## Progress on screening crystals that contain tellurium by density

This search goes through 14 crystals that contain tellurium looking for a density of 5.5 g/cm³, within 0.2 g/cm³. We run rVV10 in the unnamed code on one candidate at a time. The mean atomic mass is already known for every candidate and is listed below.

```
candidate     structure  mean atomic mass (u)
SnBiSbTe4           R3m                 137.1
Sn4Te2SeS            Pm                 105.1
Sc2PbTe4           R-3m                 115.4
Hf3WTe4S4          P3m1                 113.2
PtMo3Te8           Pmm2                 125.3
Bi3SbTe5Se           Cm                 146.6
WMoTe4            P-3m1                 131.7
WMoTe4            P-6m2                 131.7
AlSiTe             R-3m                  60.9
Sr2Bi2Te5         P-3m1                 136.8
Bi2TeS2            R-3m                 121.9
Cr2SiGeTe6           R3                  97.0
Ge2Pb2TeSe2S         Pm                 109.7
As2TeH4C         P2_1/c                  36.7
```

Previous calculations on crystals that contain tellurium show a pattern: where the mean atomic mass is higher, the density is mostly higher as well. This steers our choice.

We began with Sr2Bi2Te5, whose density comes out at 5.9 g/cm³. The value is too high, so we went for WMoTe4 (P-3m1), which has a lower mean atomic mass of 131.7 u. It gives 8.2 g/cm³. The result for WMoTe4 (P-3m1) moved away from the target, against the rule of thumb, so the mean atomic mass is not all that matters. We carry on with the search. To bring the value down to the target, we chose a crystal with a lower mean atomic mass, namely AlSiTe at 60.9 u. The result is 3.6 g/cm³. The straight line through the last two results reaches the target at a mean atomic mass of about 90.1 u, so Cr2SiGeTe6, with 97.0 u, is next. It comes out at 5.6 g/cm³. So this is the crystal we were looking for, and the search ends after four runs.